At which biaxial strain in the (0001) plane does the density of ScAlGa2O6 (R3) come to 5.21 g/cm³, within 0.01 g/cm³? This is determined from CHGNet 0.3.0 calculations carried out in the chgnet package. The set of settings at which runs are possible is limited to -3, -2, -1 and 0 %.

The initial run is made at 0 % and yields 5.05 g/cm³. The current value is too low. It is known that stretching a crystal usually lowers its density. The search therefore moves to −1 %, which yields 5.11 g/cm³.

A straight line through the last two runs reaches the target at about −2.7 %. The nearest available setting, −3 %, gives 5.22 g/cm³. The target, 5.21 g/cm³, is thus reached within the tolerance after three runs.